Calculations with SCAN in VASP are used to find, among 9 crystals that contain indium, one whose band gap equals 1.08 eV within 0.03 eV. One candidate is calculated at a time. The geometries used here were obtained from an earlier relaxation with PBEsol. The following table gives the known mean atomic mass for all candidates.

\begin{tabular}{lr}
\hline
candidate & mean atomic mass (u) \\
\hline
InB2AsN2 (Cm) & 40 \\
Ga2InAs2P (I-4m2) & 73 \\
In3As2P (P3m1) & 88 \\
AlIn4As3P2 (C2) & 77 \\
Al4In8SbAsP10 (Cm) & 64 \\
Sc3InN4 (P4/mmm) & 38 \\
AlGaIn2O6 (P-6m2) & 42 \\
AlGa3In2Sb6 (P31m) & 100 \\
AlIn3As4 (R3m) & 84 \\
\hline
\end{tabular}

For crystals that contain indium, earlier results indicate that mean atomic mass and band gap mostly move in opposite directions. Candidates with a higher mean atomic mass are therefore expected to have a smaller band gap.

The search starts with AlGaIn2O6, which gives 2.40 eV. The value is above the target. Next comes a crystal with a higher mean atomic mass: In3As2P, at 88 u. Its result is 0.22 eV. The straight line through the two most recent results reaches the target at a mean atomic mass of about 70 u. Ga2InAs2P, whose mean atomic mass of 73 u is nearest, yields 0.68 eV. On a straight line through the last two points, the target corresponds to a mean atomic mass of approximately 60 u. The nearest remaining crystal, Al4In8SbAsP10 (64 u), gives 1.07 eV. The search therefore ends with this crystal, having required four runs in total.